Adjusting the pressure to reach a set band gap in AlGa3B2N6 (Cm)

Using LDA in CP2K, we determined the pressure required for the band gap of AlGa3B2N6 (Cm) to equal 3.06 eV within 0.01 eV. Runs are available at 0, 2.5, 5 and 10 GPa and at no other settings.

At 0 GPa, the initial run gave a value of 2.94 eV. The result at the limiting setting was too low, which left a single direction open for the search. The value obtained with 2.5 GPa was 2.97 eV. The last two results, joined by a straight line, point to about 10.0 GPa. A calculation at the nearest available setting, 10 GPa, gave 3.06 eV. With this value inside the tolerance, the search was concluded.

For reference, the runs described above are summarised below in chronological order.

```
pressure (GPa),band gap (eV)
0,2.94
2.5,2.97
10,3.06
```